We want the strain along [001] under uniaxial stress at which Al (fcc) has a c-axis product of resistivity and mean free path of 5.180 ×10⁻¹⁶ Ω m², within 0.009 ×10⁻¹⁶ Ω m². To find it, runs are made with PBEsol in Elk. Runs are possible at -2, -1, +1 and +2 % and at no other settings.

We begin at +1 %, which gives 4.949 ×10⁻¹⁶ Ω m². This is below the target. With only one result, the direction is not yet known, so a second run at +2 % is needed. It yields 4.906 ×10⁻¹⁶ Ω m². The last step went the wrong way, so the next run is at -2 %, on the other side. It gives 5.207 ×10⁻¹⁶ Ω m². Between -2 % and +1 % the value passes through the target. A run at -1 %, within that range, gives 5.185 ×10⁻¹⁶ Ω m². The value lies inside the tolerance, so the search finishes with four runs.